The aim is to find, among 12 crystals that contain cadmium, one with a formation energy of -0.46 eV/atom within 0.06 eV/atom. Candidates are calculated one by one using optB88-vdW in SIESTA. Each candidate's volume per atom has already been calculated. The values are summarised in the table below.

```
candidate,structure,volume per atom (Å³)
Cd7HgTe2S6,P3m1,28.52
Cd2Hg2TeS3,P3m1,28.71
Mg4CdSe2S3,R3m,25.24
Zn3CdO4,Pm-3m,10.98
CdTiO3,R-3,12.14
Zn2CdGeO4,Pm,13.21
CdGe2SnO5,P3m1,14.87
CdO,rock salt,13.49
CdAg2,Immm,18.82
ZnCdSeS,R3m,24.89
Zn2Cd3HgTe6,P3m1,34.21
CdSnTe2,P4mm,33.35
```

Among crystals that contain cadmium, a larger volume per atom has mostly gone with a higher formation energy in earlier results. The search uses this to decide which candidate to try. The search starts with Zn3CdO4. Its formation energy comes out at -1.60 eV/atom. The result lies below the target. We therefore move to a larger volume per atom and try ZnCdSeS (24.89 Å³), which gives -0.72 eV/atom. A linear estimate from the last two results suggests a volume per atom of roughly 29.00 Å³. The nearest remaining candidate is Cd2Hg2TeS3, at 28.71 Å³, which yields -0.47 eV/atom. That matches the target within the tolerance, and the search stops.